The search covers 14 crystals of three elements and looks for a formation energy of −0.51 eV/atom ± 0.10 eV/atom. Each candidate gets its own PBEsol calculation in CP2K. The mean nearest-neighbour distance of each candidate is known from earlier calculations and appears below.

```
candidate         structure  mean nearest-neighbour distance (Å)
ZrMoN2                 R-3m                                2.212
Y2Sc2O               P4/mmm                                2.496
SnPb4Se5               R-3m                                3.073
SrZrO3     cubic perovskite                                2.246
GaInO3                  R-3                                1.999
NaAuTe             P6_3/mmc                                2.947
Si5Ge6Sn               P3m1                                2.438
BaNiS3             P6_3/mmc                                2.475
BaSrAl8              P4/mmm                                2.827
GaAlN2               P4/mmm                                2.080
KCdAs                P4/nmm                                2.999
KHgO                   C2/m                                2.403
MgTi4O8                R-3m                                1.999
Na6SiTe                Pmmm                                2.917
```

The choice follows a trend seen in earlier results for crystals of three elements. Those with a larger mean nearest-neighbour distance mostly have a higher formation energy. The candidate KCdAs goes first and gives −0.40 eV/atom. That is too high, so the next candidate has a smaller mean nearest-neighbour distance: NaAuTe, at 2.947 Å. It gives −0.48 eV/atom. This crystal meets the target of −0.51 eV/atom. The search ends after two runs.